At which biaxial strain in the (0001) plane does the in-plane stress of Pt2Si (P-62m) come to −5.395 GPa, to within 0.500 GPa? We answer this question with PW91 calculations in SIESTA. Only the settings -2.4, -1.2, +1.2 and +2.4 % may be used for runs. Intermediate values are not accessible.

Starting at +2.4 %, we obtain 3.953 GPa. We know from physics that more stretching needs more tensile stress. With the present value too high, the appropriate next setting is +1.2 %, and the calculation there gives 1.940 GPa.

A linear estimate from the last two results places the target near −3.2 %. We therefore run at −2.4 %, the nearest setting available, and obtain −5.230 GPa. This lies within the tolerance of the target, and the search ends here after three runs.